The target is a mean nearest-neighbour distance of 2.2971 Å for CoNi3Si8 (Pmmm), within 0.0010 Å. To find the biaxial strain in the (001) plane that gives it, runs with PET-OMAD-S in UPET 0.3.1 were made. Calculations can only be run at -2, -1, 0, +1 and +2 %.

The search begins at 0 %, which gives 2.3044 Å.

It is known that stretching a crystal usually moves its atoms apart. As the current value is too high, the next setting is −1 %, and it gives 2.2973 Å. This lies within the tolerance, and the search ends here.